**Candidates among bismuth-doped crystals for a specified substitution energy**

I search 10 bismuth-doped crystals for a substitution energy of 6.3 eV ± 0.3 eV, calculating one candidate after another with PBEsol in VASP. Earlier calculations supply the following changes in volume per atom for the candidates.

| candidate | crystal structure | defect | change in volume (%) |
|---|---|---|---|
| SiGe2Pb | P-4m2 | Bi-doped, cell of 32 atoms | 3.3 |
| Sc2ZnSnO6 | R3 | Bi-doped, cell of 40 atoms | 1.6 |
| Mg5ZnO6 | Cmmm | Bi-doped, cell of 24 atoms | 10.3 |
| TaNbW2C4 | P3m1 | Bi-doped, cell of 32 atoms | 3.1 |
| Cd3Hg2Te3Se2 | R3m | Bi-doped, cell of 30 atoms | 0.3 |
| Al2CdSnO6 | P-3m1 | Bi-doped, cell of 40 atoms | -1.2 |
| HfNbCN | R3m | Bi-doped, cell of 28 atoms | 3.5 |
| MnCuSb | I-4m2 | Bi-doped, cell of 24 atoms | 1.1 |
| Ti2NbAs2C | P3m1 | Bi-doped, cell of 24 atoms | 4.0 |
| MgZnCdO3 | P3m1 | Bi-doped, −1% biaxial strain in the (0001) plane, cell of 24 atoms | 4.6 |

Within bismuth-doped crystals, earlier results link a larger change in volume per atom to a higher substitution energy in most cases. I let this steer the search. The first candidate is Bi-doped Cd3Hg2Te3Se2, and its substitution energy comes out as 1.8 eV. Too low. I pick Bi-doped MgZnCdO3, with a larger change in volume per atom of 4.6 %, and get 6.0 eV. That puts it within the tolerance of the target, so this is the crystal sought, found after two runs.